### Search across crystals of space group C2 for a given minimum direct gap

Which of the 10 crystals of space group C2 has a minimum direct gap of 4.8 eV, to within 0.1 eV? The minimum direct gap is calculated for one candidate at a time with r2SCAN in VASP.

The formation energy of each candidate is known from earlier calculations and is listed below.

```
candidate      formation energy (eV/atom)
ScGa2In3N6                          −0.35
TiSi2O6                             −3.10
AlIn3As2P2                          −0.45
MgCu2GeSe2S2                        −0.66
CdGe2SnO7                           −1.77
TiSn2O6                             −2.25
Al8Ga2Sb5AsP4                       −0.39
Ga2In3P5                            −0.42
Zr3Ge3N8                            −0.87
Nb2Pb3O8                            −2.18
```

Among crystals of space group C2, a higher formation energy has mostly gone with a smaller minimum direct gap in earlier results. The search uses this to decide which candidate to try.

1. The search starts with Nb2Pb3O8. Its minimum direct gap comes out at 3.9 eV.
2. The result lies below the target. We therefore move to a lower formation energy and try TiSi2O6 (−3.10 eV/atom), which gives 4.8 eV.

That matches the target within the tolerance, and the search stops.